### Cd4Te3Se (R3m): the pressure required for a given lattice parameter c

For Cd4Te3Se (R3m), the pressure was sought at which the lattice parameter c equals 43.33 Å, within 0.09 Å. The answer was obtained from PBE calculations in Quantum ESPRESSO. Only 0, 2, 4 and 6 GPa are available as settings for these runs.

First, a run at 2 GPa was made, giving 44.44 Å.

It is known that pressure usually shortens the lattice parameters. With the current value too high, the search was therefore moved to 4 GPa, where 43.86 Å was found.

A straight line through the last two runs reaches the target at about 5.8 GPa. The nearest available setting, 6 GPa, was run next and gave 43.36 Å.

The target of 43.33 Å is met within the tolerance, so no further runs were needed.